For NaTaN2 (R-3m), we look for the biaxial strain in the (11-20) plane at which the shear modulus comes to 111.9 GPa, allowing 0.7 GPa either way. We use PBEsol in Quantum ESPRESSO for each calculation. For this question, the runs are limited to -2.4, -1.6, -0.8 and 0 %. Other settings cannot be computed here.

The first run, at 0 %, gives 102.0 GPa. Here is what we know so far: the first run used the end of the range, and its value is too low. The remaining settings all lie on one side of it. Trying −0.8 % next, we get 106.9 GPa. Following a straight line through the last two runs, the target should be at about −1.62 %. So we try −1.6 %, the nearest available setting, and get 111.9 GPa. This result is within the tolerance, and we are done after three runs.